**Adjustment of biaxial strain in the (0001) plane to reach a target strain normal to the plane in TaFeS4 (P-6m2)**

The question considered here is the biaxial strain in the (0001) plane at which TaFeS4 (P-6m2) attains a strain normal to the plane of 0.8 %, with a tolerance of 0.1 %. Calculations with PBE+D3(BJ), carried out in VASP 6.6.1, are used to answer it. Calculations are available only at -3, -1.5, +1.5 and +3 %.

Initially, a run is made at +1.5 %. It returns -0.7 %. So far the result is too low. It is known that a crystal that is stretched in a plane usually gets thinner across it. The search therefore moves to -3 %, and the result there is 1.4 %. A straight line through the last two runs reaches the target at about -1.7 %. The nearest available setting lies at -1.5 %, where the result is 0.8 %. With this result inside the tolerance, the search is complete after three runs.